The question here is what biaxial strain in the (0001) plane brings the mean nearest-neighbour distance of Hf2TiSe3S3 (P3m1) to 2.532 Å, within 0.002 Å. Runs with PBE+D3(BJ) in VASP 6.6.1 are used to find it. Within this data set, results can only be looked up at -2.4, -1.2, 0, +1.2 and +2.4 %.

Starting at 0 %, the calculation gives 2.539 Å. Because stretching a crystal usually moves its atoms apart, a value that is too high tells us which side to search next. The next setting is −1.2 %, with a result of 2.531 Å.

The result is within the tolerance, so the search stops here. For exactly 2.532 Å, interpolation between the runs gives a setting of about −1.05 %.